Our aim is a crystal with a band gap of 4.1 eV, within 0.2 eV, among 9 crystals that contain lanthanum. We calculate candidates one after the other with LDA in CP2K. These calculations start from structures that we relax beforehand with PBE.

Below, we list the mean atomic mass of each candidate, available before the search.

| candidate | structure | mean atomic mass (u) |
|---|---|---|
| LaY3B4O12 | R32 | 32 |
| LaYMnO4 | I4mm | 50 |
| LaYMgO4 | I4mm | 45 |
| LaY5O9 | Cm | 48 |
| La3YO6 | R-3 | 60 |
| LaGa3B4O12 | R32 | 29 |
| LaYAl2O6 | P4/mmm | 38 |
| CaLaScO4 | I4mm | 41 |
| La5Sn3 | P6_3/mcm | 131 |

Among crystals that contain lanthanum, a higher mean atomic mass mostly goes with a smaller band gap, according to earlier results. The search uses this to pick candidates.

We start with La5Sn3, which gives 0.0 eV. We are below the target and move to a lower mean atomic mass: La3YO6, at 60 u, yields 3.8 eV. The linear estimate through the last two points is a mean atomic mass of 54 u. The nearest candidate still open is LaYMnO4, with 50 u. The result is 0.0 eV. LaYMnO4 does not follow the rule of thumb: its result moves away from the target. Other factors besides mean atomic mass play a part, and we keep searching. To bring the value up, we take LaGa3B4O12, a crystal with a lower mean atomic mass of 29 u. The result is 4.1 eV. This crystal is the one the search looks for, so it ends here.